Tuning the effective electron mass of ZrHfO4 (Pmmn) by biaxial strain in the (001) plane

The effective electron mass of ZrHfO4 (Pmmn) should come to 0.955 mₑ, within 0.006 mₑ. I search over the biaxial strain in the (001) plane, with PBE in GPAW 26.7.0. Runs are possible at -1.6, -0.8, 0, +0.8 and +1.6 % only.

First run, at -1.6 %: 1.046 mₑ. I started at one end of the available settings and the value was too high. Every remaining setting lies on one side. With -0.8 % the value is 1.010 mₑ. Right way, too small a step. I try 0 %, which gives 0.979 mₑ. Drawing a straight line through the last two results, I expect the target at about +0.62 %. At +0.8 %, the nearest setting, the result is 0.952 mₑ. This is close enough to 0.955 mₑ. The search ends after four runs.